### Tuning the volume per atom of Zn3SeS2 (I-4m2) by biaxial strain in the (001) plane

At which biaxial strain in the (001) plane does the volume per atom of Zn3SeS2 (I-4m2) reach 19.46 Å³, within 0.01 Å³? Calculations with LDA in CP2K 2026.2 answer this. Runs are possible only at -1.5, -1, -0.5 and 0 %.

The search begins with a run at 0 %, which gives 19.70 Å³. So far the result is too high. Since stretching a crystal usually gives it more volume, the next run uses -1 %. The result is 19.54 Å³. Drawing a straight line through the last two results gives about -1.50 %. The nearest setting we can use is -1.5 %. There the value is 19.46 Å³. The tolerance is met, so the search ends. It took three runs in total.